### Silver-doped crystals: identification of a crystal with a specified change in volume per atom

Calculations with PBEsol in VASP 6.6.1 were performed for one candidate at a time, to identify which of 15 silver-doped crystals has a change in volume per atom of 2.05 % within 0.10 %. The candidates and their distances to the site's neighbours, as obtained in earlier calculations, are as follows.

| candidate | crystal structure | defect | mean distance to neighbours (Å) |
|---|---|---|---|
| In3Au2Sb | R3m | Ag-doped, cell of 24 atoms | 2.88 |
| Al2CuSiN4 | P-6m2 | Ag-doped, cell of 32 atoms | 2.00 |
| Fe3NiB2 | Cmcm | Ag-doped, cell of 24 atoms | 2.54 |
| FePdSi4 | R-3m | Ag-doped, cell of 24 atoms | 2.58 |
| In | fcc | Ag-doped, cell of 27 atoms | 3.22 |
| Cu3AsS4 | P-43m | Ag-doped, cell of 32 atoms | 2.45 |
| Ni3Si | Cu3Au type | Ag-doped, cell of 32 atoms | 2.53 |
| MgPbSe2 | R-3m | Ag-doped, cell of 28 atoms | 2.81 |
| Al4Co2CuIr | R-3m | Ag-doped, cell of 32 atoms | 2.59 |
| Zn2TeSe | P3m1 | Ag-doped, cell of 36 atoms | 2.63 |
| CuRh2S4 | spinel | Ag-doped, cell of 28 atoms | 2.40 |
| TiFe | CsCl type | Ag-doped, cell of 32 atoms | 2.62 |
| GaInPt | half-Heusler | Ag-doped, cell of 24 atoms | 2.69 |
| PtIrMo6 | Pm-3 | Ag-doped, cell of 32 atoms | 2.78 |
| Cu2HgGeS4 | I-42m | Ag-doped, cell of 32 atoms | 2.46 |

Within silver-doped crystals, earlier results link a larger distance to the site's neighbours to a smaller change in volume per atom in most cases. The candidates were chosen on this basis.

The calculation for Ag-doped FePdSi4, taken first, yields 1.23 %.

This is below the target, so a crystal with a smaller distance to the site's neighbours was chosen next: Ag-doped CuRh2S4, whose distance to the site's neighbours is 2.40 Å. It gives 2.10 %.

This crystal is the one sought, and the search ends after two runs.